Which biaxial strain in the (001) plane brings the mean nearest-neighbour distance of Si3Ge2 (C2/m) to 2.3499 Å within 0.0030 Å? PBEsol runs in GPAW decide it. Settings other than -2.4, -1.2, 0, +1.2 and +2.4 % cannot be run.

First run at 0 %: 2.3766 Å.

Stretching a crystal usually moves its atoms apart. With the value too high, this points to -2.4 %, which gives 2.3491 Å.

This is within tolerance, and the search ends after two runs.

An interpolation between runs puts exactly 2.3499 Å at about -2.33 %.